Among 14 films with (100) faces, I looked for one with an ionisation energy of 7.56 eV (within 0.10 eV), calculating candidates one by one with PBE in CP2K. Before these calculations, the structures were relaxed with a different method, PBEsol. Earlier calculations provide the band gap for every candidate, as shown in the following table.

```
candidate      crystal structure                    film  band gap (eV)
YSc2InN4(100)              I-4m2                   4.6 Å            1.0
Si2GeC(100)               Pmn2_1                   8.1 Å            0.3
WO3(100)                  P4/ncc                   5.3 Å            2.6
Zr2SO3(100)                    –  10 Å, S at the surface            1.4
BaCO3(100)                  C2/m                  10.1 Å            3.9
ZrSiO4(100)             I4_1/amd                   9.9 Å            4.3
ZnGeN2(100)               Pna2_1                  10.9 Å            1.2
ZrGeO4(100)                I-4m2                   7.6 Å            2.8
HfO2(100)               P4_2/nmc                  10.7 Å            3.9
SiGe2Sn(100)              Pmn2_1         4.1 Å, H-capped            1.9
SiGeSn(100)                 Ima2         4.1 Å, H-capped            1.9
ZrHfO4(100)                I-4m2                   4.0 Å            4.6
Si5C(100)                   Imm2                   3.5 Å            0.9
BaTa2O6(100)                Pbam                   6.1 Å            2.9
```

The choice of the next candidate is guided by earlier results for films with (100) faces, in which a larger band gap mostly coincided with a higher ionisation energy.

For the first candidate, ZrGeO4(100), the ionisation energy comes out as 6.59 eV.

That is too low, so the next candidate should have a larger band gap: BaCO3(100), at 3.9 eV. It gave 5.24 eV.

For BaCO3(100), the outcome departed from the target instead of approaching it, indicating that the band gap is only a rough guide. Since the result is below the target, I chose a crystal with a larger band gap, namely ZrHfO4(100) (4.6 eV), which gave 7.55 eV.

The result agrees with 7.56 eV, which identifies this crystal as the one sought.